This entry searches 12 crystals of three elements for one with an effective hole mass of 0.730 mₑ, within 0.020 mₑ. Candidates are calculated one by one with revTPSS in VASP. Known band gap, taken from earlier calculations, per candidate:

| candidate | structure | band gap (eV) |
|---|---|---|
| Cd4Te3Se | P-43m | 0.8 |
| Be4Te3Se | P-43m | 2.0 |
| VCu3S4 | P-43m | 1.1 |
| Ge2SnO6 | C2/c | 2.3 |
| Al5As4P | R3m | 1.4 |
| AlIn4P5 | I-4m2 | 1.1 |
| PbTiO3 | cubic perovskite | 1.6 |
| Al2GaN3 | I4/mmm | 2.7 |
| TaNbN2 | C2 | 0.5 |
| Al2SbAs | R3m | 0.7 |
| GaInP2 | P-4m2 | 1.0 |
| InAlN2 | R3m | 0.3 |

Among crystals of three elements, those with a larger band gap mostly have a larger effective hole mass. The search uses this. Al2SbAs is calculated first. It gives 0.220 mₑ. Below the target. A larger band gap is needed, so VCu3S4 comes next, with 1.1 eV. Its result is 0.736 mₑ. This is the one that was looked for, with the target of 0.730 mₑ met.